The goal is a volume per atom of 20.620 Å³ for Sr2BBrN2 (R-3m), within 0.050 Å³. We vary the biaxial strain in the (0001) plane and calculate with PBEsol in VASP. Calculations are available only at -3, -2, -1 and 0 %.

The first run, at 0 %, gives 21.230 Å³. The value so far is too high. Since stretching a crystal usually gives it more volume, the next run uses −1 %. It gives 20.981 Å³.

The last two runs suggest, by a straight line, about −2.4 %. The closest setting we can use is −2 %. It yields 20.735 Å³. The direction is right. The step was not large enough, so we continue to −3 %. It gives 20.488 Å³. Between the neighbouring settings −3 % and −2 %, the result passes through the target of 20.620 Å³. Neither setting is within the tolerance. The nearest result is 20.735 Å³ at −2 %. By linear interpolation, the target would be reached at about −2.5 %.

Below, the runs appear in the order in which they were carried out.

| strain (%) | volume per atom (Å³) |
|---|---|
| 0 | 21.230 |
| −1 | 20.981 |
| −2 | 20.735 |
| −3 | 20.488 |